Using mBJ in VASP 6.6.1, I calculate the minimum direct gap of one candidate at a time, looking among 10 crystals of three elements for a value of 2.2 eV within 0.1 eV. Structures had been relaxed with r2SCAN prior to these runs.

Known values of the mean atomic mass for the candidates:

```
candidate                 mean atomic mass (u)
MgZnS2 (Cm)                              38.45
Y2Mg3As4 (P-43m)                         61.16
KTaO3 (cubic perovskite)                 53.61
Ga2AsP (Pmn2_1)                          61.34
Sr2ZnN2 (I4/mmm)                         53.73
AlBiO3 (Imma)                            56.79
TiWO5 (C2)                               44.53
CdSnO2 (P2_1/m)                          65.78
Cd3TeSe2 (P6_3mc)                       103.80
GaIn3Se4 (I-42m)                         91.26
```

Within crystals of three elements, earlier results link a higher mean atomic mass to a smaller minimum direct gap in most cases. I let this steer the search.

I start with KTaO3, which gives 4.2 eV. Too high. I pick Cd3TeSe2, with a higher mean atomic mass of 103.80 u, and get 1.4 eV. From a straight line through the two latest results, the target lies near a mean atomic mass of 89.46 u. GaIn3Se4, with 91.26 u, is closest and gives 0.4 eV. Contrary to the rule of thumb, the result for GaIn3Se4 drifted away from the target. The mean atomic mass is not the only factor. Since the value falls short, I move to a lower mean atomic mass and choose Ga2AsP (61.34 u). The result is 2.1 eV. This is the crystal I was looking for, so the search ends here.